### Searching among crystals that contain titanium for a target volume per atom

The question is which of 14 crystals that contain titanium reaches a volume per atom of 13.911 Å³, to within 0.200 Å³. Each candidate is calculated in turn using BLYP in SIESTA 5.4.2. Each candidate's mean atomic mass is known in advance and is given in the following table.

| candidate | structure | mean atomic mass (u) |
|---|---|---|
| SrTiNi2Sb2 | R3m | 82.7 |
| TiAl | P4/mmm | 37.4 |
| ZrTiO4 | P-4m2 | 33.8 |
| SrTiO3 | cubic perovskite | 36.7 |
| SrCaTiSnO6 | Pmmm | 39.0 |
| HfTiPb2O6 | P4/mmm | 73.7 |
| ZrTi2N3 | I4/mmm | 38.2 |
| TiTaO4 | Cmmm | 48.8 |
| MgTi2O5 | Cmc2_1 | 25.0 |
| HfTi2Pb3O9 | Cmmm | 69.3 |
| TiVO4 | Cmmm | 27.1 |
| ZrTiO4 | P2/c | 33.8 |
| TiO2 | P4_2/nmc | 26.6 |
| BaCaTi2O6 | P4/mmm | 36.9 |

Among crystals that contain titanium, a higher mean atomic mass has mostly come with a larger volume per atom in earlier results. The search used this to decide which candidate to try.

We start with SrTiO3, which gives a volume per atom of 12.591 Å³.

Too low, so a crystal with a higher mean atomic mass is tried: TiTaO4, at 48.8 u, which gives 11.741 Å³.

Against the rule of thumb, TiTaO4 gives a result further from the target. The mean atomic mass alone therefore does not decide the outcome, and the search goes on. Since the value is too low, the next candidate is HfTi2Pb3O9, with a higher mean atomic mass of 69.3 u. Its result is 13.665 Å³.

A straight line through the last two results suggests a mean atomic mass near 71.9 u. Of those remaining, HfTiPb2O6 (73.7 u) is closest, and it gives 13.972 Å³.

The search stopped here, since this crystal gives the required value within the tolerance.